At which share of In replaced by Al does the lattice parameter c of GaIn2As3 (Imm2) reach 6.07 Å, within 0.02 Å? To answer this, we ran PBE calculations in CP2K. Keep in mind that results exist only at 0, 25, 50, 75 and 100 %.

Starting at 25 %, we get 5.99 Å. This is too low. A single run can't tell us which way to move, so the next run is at 50 %, giving 5.89 Å.

Drawing a straight line through the last two results puts the target near 5 %. The nearest setting we can use is 0 %, with a result of 6.08 Å. That counts as a match for the target, and the search ends here after three runs.